Selecting from crystals that contain fluorine by minimum direct gap

Using LDA in FLEUR, we calculate the minimum direct gap of one candidate after another from 13 crystals that contain fluorine until one comes within 0.200 eV of 6.576 eV. All structures had first been relaxed with PBE+D3(BJ), and the calculations were then done on them. The table below gives the mean atomic mass of each candidate, which is known in advance.

```
candidate	structure	mean atomic mass (u)
Na4SrS2F2	P4/mmm	31
BaSnF4	P4/nmm	55
TaF5	I4/m	46
Rb4SrSe2F2	P4/mmm	69
SbOF	Pnma	52
CdF2	P-3m1	50
LiYH2F2	R3m	23
CaBiS2F	P4/nmm	66
YF3	Immm	36
Na4SrTe2F2	P4/mmm	53
LuAgPF	R3m	83
MgF2	rutile	21
LuAgNF	R3m	79
```

Among crystals that contain fluorine, a higher mean atomic mass has mostly gone together with a smaller minimum direct gap in earlier results, and this is used to choose among the candidates.

We start with LiYH2F2. Its minimum direct gap is 3.211 eV. As the result lies below the target, the next choice is MgF2, with a lower mean atomic mass of 21 u. It gives 6.590 eV. This crystal is therefore the one we were looking for, and no further candidates need checking.